Which of 9 crystals of space group P6_3mc has a density of 8.9 g/cm³ (tolerance 0.1 g/cm³)? Candidates are evaluated sequentially with LDA in Quantum ESPRESSO. Prior values of mean atomic mass for every candidate are given in the table below.

```
candidate,mean atomic mass (u)
WSeS,98
SiC,20
HfGeO4,53
TiC,30
Li2SeO,27
SnC,65
Na2SeO,35
GeC,42
AlB2N3,15
```

Candidates are ordered using a trend found earlier for crystals of space group P6_3mc, in which a higher mean atomic mass mostly goes with a higher density.

The search starts with GeC: 6.1 g/cm³. The result is too low. Next is a crystal with a higher mean atomic mass: SnC, with 65 u. It gives 7.0 g/cm³. The last value lies below the target. Moving to a higher mean atomic mass, WSeS (98 u) is calculated, and 8.9 g/cm³ is obtained. As this result lies within tolerance of the target value, this crystal is the one sought.